Locating the biaxial strain in its plane at which GaSe (single layer) attains a given electron affinity

To establish the biaxial strain in its plane that gives GaSe (single layer) an electron affinity of 3.567 eV (tolerance 0.030 eV), a series of PBEsol calculations was performed with GPAW. Runs are available at -1.2, 0, +1.2 and +2.4 % and at no other settings.

The first calculation, at 0 %, gave 3.780 eV. The result lies above the target. To establish the trend, a second point was calculated at +2.4 %, giving 4.218 eV. A linear estimate based on the last two runs places the target near -1.2 %. We therefore calculated at -1.2 %, the closest available setting, and obtained 3.558 eV. With this value inside the tolerance, the search was concluded.